We want to know at which biaxial strain in the (010) plane the volume per atom of AlCu (P2_1/m) reaches 13.663 Å³, within 0.030 Å³. We answer this with PET-MAD-S 1.6 calculations in UPET. Runs are available at -2, -1, 0, +1 and +2 % and at no other settings.

We begin at -2 % and obtain 13.200 Å³. The value obtained so far is too low. Since stretching a crystal usually gives it more volume, the next run uses 0 %, which gives 13.486 Å³.

The linear estimate from the last two runs is about +1.2 %. The nearest setting we can use is +1 %, and it gives 13.644 Å³. The result is close enough to the target of 13.663 Å³, and no further runs are needed.